At which biaxial strain in the (001) plane does the density of Ge2SiN4 (I-42d) reach 5.16 g/cm³ within 0.01 g/cm³? Determined by calculations with PBEsol in VASP. Calculations can be run at -2, -1, 0, +1 and +2 % and at no other settings.

At -2 %: 5.18 g/cm³. The value so far is too high. Since stretching a crystal usually lowers its density, the next setting is 0 %, which gives 5.09 g/cm³.

Since the target falls between the runs at -2 % and 0 %, -1 % is next. It gives 5.13 g/cm³. No setting meets the target of 5.16 g/cm³. The neighbouring settings -2 % and -1 % bracket it, but neither is within tolerance. Closest is -2 % with 5.18 g/cm³. A linear interpolation reaches the target at about -1.6 %.